# MnCdSe2 (Cm): choosing the biaxial strain in the (001) plane to obtain a given volume per atom

To find the biaxial strain in the (001) plane that brings the volume per atom of MnCdSe2 (Cm) to 25.42 Å³ within 0.04 Å³, a series of PBEsol calculations was run in VASP. Calculations are, however, available only at -1.6, -0.8, 0, +0.8 and +1.6 %, so the answer must be drawn from these settings alone.

A first calculation at 0 % produces 25.82 Å³. Because stretching a crystal usually gives it more volume, a value that is too high indicates which side of the range to explore. The next run, at −1.6 %, yields 25.40 Å³. This falls within the tolerance, and the search concludes after two runs.